Reaching a target band gap in Ba2SrSi6N2O12 (P3) by adjusting the pressure

We seek the pressure at which Ba2SrSi6N2O12 (P3) has a band gap of 4.722 eV, to within 0.020 eV. The answer comes from PBEsol calculations run in VASP. No settings other than 0, 3, 6 and 12 GPa can be run.

The first setting tried is 12 GPa. It gives 4.943 eV. The first run used an extreme setting, and its value was too high. Only settings on one side therefore remain. The next run uses 6 GPa. It gives 4.812 eV. Drawing a straight line through the two latest points places the target near 1.9 GPa. The run is made at 3 GPa, the nearest available setting, and gives 4.726 eV. The target of 4.722 eV is thus met within the tolerance. The search ends after three runs.